Looking through crystals with the wurtzite structure for the right lattice parameter a

To find which of 13 crystals with the wurtzite structure reaches a lattice parameter a of 3.9996 Å (within 0.0500 Å), I calculated candidates one after the other using MACE-MPA-0+D3(BJ) in MACE.

Each candidate's mean atomic mass was known in advance:

```
candidate  mean atomic mass (u)
LiI                          67
ZnSe                         72
AgI                         117
CuI                          95
AlAs                         51
BN                           12
HgSe                        140
AgCl                         72
GaP                          50
CuCl                         49
ZnO                          41
AgBr                         94
AgH                          54
```

The guide here was a trend from earlier results for crystals with the wurtzite structure, in which a higher mean atomic mass mostly comes with a larger lattice parameter a. The first candidate was GaP, and its lattice parameter a came out as 3.8491 Å. To bring the value up, I chose AgH, with a higher mean atomic mass of 54 u, and it gave 3.1311 Å. Contrary to the rule of thumb, AgH ended up further from the target, so other things besides the mean atomic mass matter too. With the result too low, AgBr came next because of its higher mean atomic mass (94 u). It gave 4.3759 Å. To bring the value down, I chose ZnSe, with a lower mean atomic mass of 72 u, and it gave 4.0127 Å. That puts it within the tolerance, so I stopped the search with this crystal.